Let's search 10 crystals that contain nitrogen for one whose band gap comes to 2.24 eV, within 0.10 eV, calculating one candidate at a time with r2SCAN in VASP. Before any of these calculations, the crystal structures had been relaxed with PBE, which is another method.

What we have to start with is the mean atomic mass of each one:

```
candidate,structure,mean atomic mass (u)
ZrHf2CN2,Imm2,81.4
Sc6AlInN8,Pmmm,32.7
YAl3N4,Cmmm,28.2
VWN2,P4/mmm,65.7
LiPN2,I-42d,16.5
Ga2InN3,Cmc2_1,49.4
LaN,rock salt,76.5
ZrNb7N8,C2/m,53.4
ScGaBN3,P3m1,27.9
Nb3CN2,Immm,53.1
```

Earlier results for crystals that contain nitrogen show that those with a higher mean atomic mass mostly have a smaller band gap, so we use that to choose.

We start with Sc6AlInN8, whose band gap comes out as 0.93 eV.

Below the target. Next is LiPN2, whose mean atomic mass is lower at 16.5 u, giving 4.36 eV.

If the change between the last two results were linear, the target would sit at a mean atomic mass of about 26.5 u. Among those left, ScGaBN3 is closest at 27.9 u. It gives 2.50 eV.

A linear estimate from the last two results suggests a mean atomic mass of roughly 29.5 u. The nearest remaining candidate is YAl3N4, with 28.2 u, and it gives 2.26 eV.

That matches 2.24 eV, so the search ends here after four runs.